Finding a crystal with a given formation energy among crystals of four elements

Among 11 crystals of four elements, I look for one whose formation energy is -1.43 eV/atom within 0.06 eV/atom. Each candidate gets its own r2SCAN calculation in VASP. For each candidate, the volume per atom from earlier calculations is:

| candidate | structure | volume per atom (Å³) |
|---|---|---|
| Ba2TiRuO6 | Fm-3m | 12.811 |
| MgZn4CdTe6 | Cm | 30.474 |
| SrSn2PbSe6 | Imm2 | 28.407 |
| Ge5SnTeSe5 | P3m1 | 25.080 |
| Sr2Au3PdGe4 | Ibam | 21.034 |
| Ag6AsPO6 | R3 | 13.889 |
| SiGe2SnO8 | Pmmn | 9.632 |
| Zn3CdTe2Se2 | Pm | 26.947 |
| Al2Ga2SbP3 | Amm2 | 22.408 |
| YAlBN3 | P3m1 | 11.248 |
| Rb2LiInCl6 | R-3m | 26.640 |

I choose the next candidate using a trend seen earlier for crystals of four elements: where the volume per atom is larger, the formation energy is mostly higher as well.

1. For Sr2Au3PdGe4, the first candidate, the formation energy comes out as -0.58 eV/atom.
2. That is too high, so I take a crystal with a smaller volume per atom next: Ba2TiRuO6, whose volume per atom is 12.811 Å³. It gives -2.77 eV/atom.
3. Since this falls short, the next candidate should have a larger volume per atom. I choose Ag6AsPO6, at 13.889 Å³, and get -0.82 eV/atom.

No untried candidate has a volume per atom in the window from 12.811 Å³ to 13.889 Å³, which is where the results and the search rule point. I therefore end the search after three runs. The nearest value came from Ag6AsPO6: -0.82 eV/atom.